# Adjusting the strain along [001] under uniaxial stress to set the volume per atom of LuVO4 (I4_1/amd)

Using the unnamed code with r2SCAN, we search for the strain along [001] under uniaxial stress at which the volume per atom of LuVO4 (I4_1/amd) comes to 12.83 Å³ within 0.01 Å³. The calculations are limited to a fixed set of settings, namely 0, +1.5, +3 and +4.5 %.

A first calculation at 0 % yields 12.75 Å³. So far the value is too low. Since stretching a crystal usually gives it more volume, the next run moves to the side that this points to, with +1.5 %, and gives 12.83 Å³. Since this lies within the tolerance, no further runs are needed.